**Finding the biaxial strain in the (10-10) plane at which YScO3 (P6_3/mmc) reaches a set mean nearest-neighbour distance**

The mean nearest-neighbour distance of YScO3 (P6_3/mmc) should reach 2.100 Å within 0.001 Å. The biaxial strain in the (10-10) plane is varied to find the point. Method: PET-MAD-S 1.6, program: UPET. Calculations can be done for -1.2, 0, +1.2 and +2.4 % and for no other settings.

Starting point: −1.2 %. Result: 2.084 Å.

The result is too low. From physics, stretching a crystal usually moves its atoms apart. That points to +1.2 % as the next setting. +1.2 % gives 2.106 Å.

The last two points on a straight line give about +0.5 % for the target. The run goes to 0 %, the nearest option, and gives 2.100 Å.

This lies within the tolerance. The search ends.

Each run from the steps above is listed here. The order is the order of the runs.

| strain (%) | mean nearest-neighbour distance (Å) |
|---|---|
| −1.2 | 2.084 |
| 1.2 | 2.106 |
| 0 | 2.100 |